Which of 14 zinc vacancies has a defect formation energy of 5.38 eV, within 0.10 eV? Each candidate is calculated in turn. The calculations use PET-OMat-S in UPET 0.3.1. Each candidate already has a calculated outward shift of the neighbours. The values are as follows.

| candidate | crystal structure | defect | mean outward shift of neighbours (Å) |
|---|---|---|---|
| ZnNi | P4/mmm | Zn vacancy, cell of 31 atoms | 0.0 |
| MgZnO2 | P3m1 | Zn vacancy (site 1 of 3), cell of 35 atoms | 0.3 |
| CdZnS2 | P3m1 | Zn vacancy, cell of 35 atoms | 0.0 |
| Zn4SiSnO8 | I-4 | Zn vacancy, cell of 27 atoms | 0.1 |
| ZnHg3Te2Se2 | Cm | Zn vacancy, cell of 31 atoms | -0.1 |
| Zn3CdTe4 | P3m1 | Zn vacancy (site 2 of 3), cell of 31 atoms | -0.1 |
| ScZnInO4 | R3m | Zn vacancy, cell of 48 atoms | 0.4 |
| Zn5CdSeS5 | P3m1 | Zn vacancy (site 1 of 5), cell of 35 atoms | 0.0 |
| MgZnCd2O4 | P3m1 | Zn vacancy, cell of 31 atoms | 0.3 |
| MgZn2Cd2Te5 | R3m | Zn vacancy (site 1 of 2), cell of 29 atoms | 0.0 |
| Zn6SeS5 | P3m1 | Zn vacancy (site 2 of 6), cell of 35 atoms | -0.1 |
| K4ZnP2 | R-3m | Zn vacancy, +1% biaxial strain in the (0001) plane, cell of 27 atoms | -1.1 |
| ZnS | P6_3mc | Zn vacancy (site 2 of 4), cell of 47 atoms | 0.0 |
| MgZn5Se6 | Pmm2 | Zn vacancy (site 1 of 3), cell of 23 atoms | 0.0 |

Earlier results for zinc vacancies show a trend. Those with a larger outward shift of the neighbours mostly have a higher defect formation energy. This guides the choice. The rule applies only to zinc vacancies. First candidate: the Zn vacancy in CdZnS2. The calculation gives 3.77 eV. Too low. The next pick is the Zn vacancy in ScZnInO4, whose outward shift of the neighbours is larger, at 0.4 Å. The result is 5.33 eV. The match is found. The search ends here, after two runs.